The 8 crystals of two elements considered here are calculated one at a time with r2SCAN in VASP 6.6.1, until one gives a minimum direct gap of 1.651 eV within 0.100 eV. For all candidates the mean atomic mass is available in advance:

```
candidate,structure,mean atomic mass (u)
NaN3,R-3m,16.25
Ag2Se,Pn-3m,98.24
AuBr,I4_1/amd,138.44
ZrO2,P2_1/c,41.07
Lu2Te3,R-3c,146.55
Au3N,ReO3 type,151.23
AlN,rock salt,20.49
SiSe2,P3_121,62.01
```

Within crystals of two elements, earlier work shows that a smaller minimum direct gap is mostly found together with a higher mean atomic mass, and candidates are chosen accordingly.

The search begins with AuBr, which gives 2.360 eV.

With the result above the target, Au3N follows, having a mean atomic mass of 151.23 u, which is higher. Its result is 1.454 eV.

The straight line through the two most recent results meets the target at a mean atomic mass of about 148.45 u. Nearest of the rest is Lu2Te3, at 146.55 u, with a result of 1.674 eV.

This crystal meets the target within the tolerance and is the one sought, found after three runs.